This record addresses the following question: at which share of Rb replaced by K does the mean nearest-neighbour distance of RbTaO3 (C2/m) reach 2.1061 Å, within 0.0010 Å? The answer is determined by calculations with SevenNet-l3i5 in SevenNet 0.13.0. Results exist for the settings 0, 25, 50, 75 and 100 % only. Intermediate settings were not computed.

Starting at 75 %, the value obtained is 2.0844 Å.
The value is too low, and a single point does not indicate the direction of change. A second run at 50 % gives 2.0912 Å.
The previous step approached the target without reaching it. A run further on, at 25 %, yields 2.0966 Å.
The last step moved in the right direction but not far enough. The next run, at 0 %, gives 2.1055 Å.
This is within the tolerance, and the search ends here.

For reference, every run described above is collected in the table below, in chronological order.

```
share replaced (%),mean nearest-neighbour distance (Å)
75,2.0844
50,2.0912
25,2.0966
0,2.1055
```